Our aim is a mean nearest-neighbour distance of 1.984 Å for In2CdGeO6 (P-6m2), within 0.001 Å, by choosing the pressure. We find the right setting through r2SCAN calculations done with VASP. Only the following settings can be computed: 0, 2.5, 5, 7.5 and 10 GPa.

We start with 0 GPa and obtain 1.991 Å. The result is too high. Physics helps with the next choice here: pressure usually brings the atoms closer together. Following this, we move to 5 GPa, which gives 1.977 Å. By a linear estimate through the last two runs, the target lies near 2.5 GPa. The run at 2.5 GPa, the nearest available setting, gives 1.984 Å. Since this falls within the tolerance, the search ends after three runs.